# Finding a target effective electron mass among crystals that contain nitrogen

We look among 10 crystals that contain nitrogen for one with an effective electron mass of 0.388 mₑ, within 0.010 mₑ. The effective electron mass is calculated with RPBE in SIESTA, one candidate after another. The crystal structures used here had been relaxed beforehand with PBEsol. The table below lists the minimum direct gap of each candidate, as known from earlier calculations.

```
candidate,structure,minimum direct gap (eV)
YGa3In2N6,P3m1,0.759
YSc2InN4,I-4m2,0.767
ScGa3In2N6,P3m1,0.873
YAl2GaN4,P-42m,2.720
ScGaInN3,P3m1,1.937
Sc5InN6,C2/m,0.532
Sc2InBN4,Cm,1.072
Y3Sc2InN6,Cm,1.019
Sn3N4,I-43d,0.511
Zr3Si2GeN8,Pm,1.746
```

We know from earlier results that, within crystals that contain nitrogen, a larger minimum direct gap usually comes with a larger effective electron mass, and we let this guide the choice. Starting with Sc2InBN4, we obtain an effective electron mass of 0.203 mₑ. We are below the target, so a crystal with a larger minimum direct gap comes next. For ScGaInN3, with 1.937 eV, the value is 0.393 mₑ. The result agrees with the target within the tolerance, so the search ends with this crystal.